Selecting a crystal by elastic constant C11 among crystals of space group R3m that contain arsenic

The aim is to find, among 12 crystals of space group R3m that contain arsenic, one with an elastic constant C11 of 75.6 GPa, within 3.0 GPa. Candidates are calculated one at a time with PET-OMAD-S in UPET.

The table below lists the mean nearest-neighbour distance of each candidate, taken from earlier calculations.

| candidate | mean nearest-neighbour distance (Å) |
|---|---|
| Al4In3Sb4As3 | 2.598 |
| CdSnBiAs | 2.687 |
| Al4Sb3As | 2.585 |
| Al3InBAs5 | 2.366 |
| AlIn4Sb2As3 | 2.621 |
| B5SbAs2P2 | 2.016 |
| In5As4P | 2.608 |
| Mg2AsI | 2.609 |
| Ga4InAs5 | 2.467 |
| In8As4PN3 | 2.336 |
| AlBAs2 | 2.179 |
| In2SbAs | 2.687 |

Among crystals of space group R3m that contain arsenic, a larger mean nearest-neighbour distance has mostly gone with a lower elastic constant C11 in earlier results. The search uses this as a guide. First, In8As4PN3 is calculated, giving 103.3 GPa. Ga4InAs5 follows, as its mean nearest-neighbour distance of 2.467 Å is larger and the last result was too high. The result is 109.2 GPa. Ga4InAs5 moved the result away from the target. Mean nearest-neighbour distance is evidently not the only factor, and the search continues. Al4In3Sb4As3 follows, as its mean nearest-neighbour distance of 2.598 Å is larger and the last result was too high. The result is 88.8 GPa. Since the result is too high, AlIn4Sb2As3 is chosen for its larger mean nearest-neighbour distance (2.621 Å). It gives 85.3 GPa. Since the result is too high, CdSnBiAs is chosen for its larger mean nearest-neighbour distance (2.687 Å). It gives 73.6 GPa. This is within the tolerance of the target, so this crystal is the one sought.